For Li2TaNbO6 (R3), the minimum direct gap should come to 3.47 eV, within 0.01 eV, and the task is to find the biaxial strain in the (0001) plane that does this. Calculations are made with PBEsol in VASP 6.6.1. For reference, the settings that can be run are 0, +0.8, +1.6 and +2.4 %. Values in between cannot be computed directly.

First run: at 0 %, the value is 3.52 eV. The starting point was the extreme setting, and the value it produced was too high. Because no setting lies further out, the remaining candidates are all on one side. Running +0.8 % gives 3.50 eV. Closer, but not there yet. I continue to +2.4 % and get 3.44 eV. A linear estimate from the last two points puts the target near +1.60 %. I run at +1.6 %, the closest setting, and get 3.47 eV. The result is within the tolerance, so no further runs are needed. The search took four runs in total.